For TiCrN2 (R-3m), we search for the pressure that gives a lattice parameter c of 13.709 Å, with a tolerance of 0.006 Å. The calculations use PBEsol in VASP. Calculations are limited to this set: 0, 1.5, 3, 4.5 and 6 GPa.

At 1.5 GPa, our first calculation gives 13.795 Å.

The result so far is too high. Since pressure usually shortens the lattice parameters, the next run uses 4.5 GPa, which gives 13.739 Å.

From the last two runs, a linear estimate puts the target at roughly 6.1 GPa. We run at 6 GPa, as close as we can get, and obtain 13.713 Å.

This value is close enough to the target, and we stop after three runs.